Search among calcium-doped crystals for a specified maximum gap near the Fermi level

This entry records the search for a crystal, among 12 calcium-doped crystals, with a maximum gap near the Fermi level of 0.877 eV, within 0.200 eV. The maximum gap near the Fermi level is calculated with HSE06 in the unnamed plane-wave code, one candidate at a time.

Previous calculations give the following values of the distance to the site's neighbours for the candidates.

| candidate | crystal structure | defect | mean distance to neighbours (Å) |
|---|---|---|---|
| LiNbO3 | R3c | Ca-doped, cell of 40 atoms | 2.377 |
| SnS | Pnma | Ca-doped, cell of 32 atoms | 2.793 |
| Mg2Ge | antifluorite | Ca-doped, cell of 24 atoms | 2.851 |
| YP5 | P2_1/m | Ca-doped, cell of 36 atoms | 3.033 |
| MgTe | R3m | Ca-doped, cell of 42 atoms | 3.023 |
| BaO | NiAs type | Ca-doped, cell of 36 atoms | 2.548 |
| SrSiO3 | cubic perovskite | Ca-doped, cell of 40 atoms | 2.547 |
| SrLu2O4 | Cmcm | Ca-doped, cell of 28 atoms | 2.508 |
| Mg2AlAgS4 | I-42m | Ca-doped, cell of 64 atoms | 2.669 |
| Cu2ZnSnS4 | I-42m | Ca-doped, cell of 32 atoms | 2.631 |
| CdS | wurtzite | Ca-doped, cell of 36 atoms | 2.689 |
| ScNbO4 | P2/c | Ca-doped, cell of 24 atoms | 2.329 |

Previous results for calcium-doped crystals suggest that the maximum gap near the Fermi level is mostly smaller when the distance to the site's neighbours is larger, and the candidates are chosen accordingly. The search begins with Ca-doped Mg2AlAgS4, for which the calculated maximum gap near the Fermi level is 3.487 eV. Too high, so Ca-doped YP5 is tried next, with a larger distance to the site's neighbours of 3.033 Å. Its result is 0.483 eV. Linear estimation from the two latest results points to a distance to the site's neighbours near 2.985 Å. The remaining candidate closest to this is Ca-doped MgTe (3.023 Å), for which the result is 3.294 eV. After three runs, the search is closed without a result. The rule used to select candidates, taken together with the values already computed, places the required distance to the site's neighbours between 3.023 Å and 3.033 Å. No untried candidate lies in this range. Of the crystals examined, Ca-doped YP5 came nearest, with 0.483 eV.